For SnSe2 (CdI2 type), we look for the strain along [1-100] under uniaxial stress at which the uniaxial stress comes to 1.4 GPa, within 0.3 GPa. Each run is a calculation with revPBE+D3(BJ) in CP2K. Calculations are available only at the following settings: -3, -1.5, +1.5 and +3 %.

The first run, at -3 %, gives -2.9 GPa. The value so far is too low. Since more stretching needs more tensile stress, the next setting should lie on the side this indicates, so we try +1.5 %. It gives 1.4 GPa. This lies close enough to the target, and we stop here.